The aim here is to find the biaxial strain in the (001) plane at which the density of SiSn3C4 (P-43m) comes to 6.22 g/cm³, within 0.01 g/cm³. Each step is a PBEsol calculation run in Quantum ESPRESSO. Since calculations could be done at -0.75, 0, +0.75 and +1.5 % only, the question must be answered among these values.

We begin at 0 % and obtain 6.27 g/cm³.

At present the result is too high. We know that stretching a crystal usually lowers its density, and this points towards +0.75 %. That setting gives 6.22 g/cm³.

This lies within the tolerance, so 6.22 g/cm³ counts as reached after two runs in total.